**Screening crystals that contain silicon for a prescribed band gap**

The aim is to find, among 9 crystals that contain silicon, a crystal whose band gap equals 1.54 eV to within 0.08 eV. Candidates are evaluated successively by r2SCAN calculations with VASP 6.6.1. The following table gives the formation energy of the candidates, taken from previous calculations.

```
candidate,formation energy (eV/atom)
CoPtSi2 (P2_1),-0.348
HfVW2Si4 (Pm),-0.244
TiSi2GeO8 (Pm),-2.721
ZrTi3Si4 (Pmmm),-0.514
Si9GeSnC (Cm),0.226
ZnCu2SiSe3S (P1),-0.540
Zr2SiGeO8 (Pmmm),-2.826
SiSn3O8 (Immm),-2.061
LaRhSi3 (I4mm),-0.867
```

The choice of the next candidate is informed by earlier results for crystals that contain silicon, in which the band gap tends to be smaller where the formation energy is higher. The search starts with Si9GeSnC, which gives 0.00 eV. The result being too low, the search proceeds to SiSn3O8, whose formation energy of -2.061 eV/atom is lower. It returns 2.25 eV. With the result too high, LaRhSi3 is selected for its higher formation energy (-0.867 eV/atom). Its calculated value is 0.00 eV. Based on the results obtained so far and the rule guiding the search, the desired crystal would be expected to have a formation energy between -2.061 eV/atom and -0.867 eV/atom. None of the remaining candidates falls within this interval, so the search concludes without a match after three runs. The closest result was that of SiSn3O8, at 2.25 eV.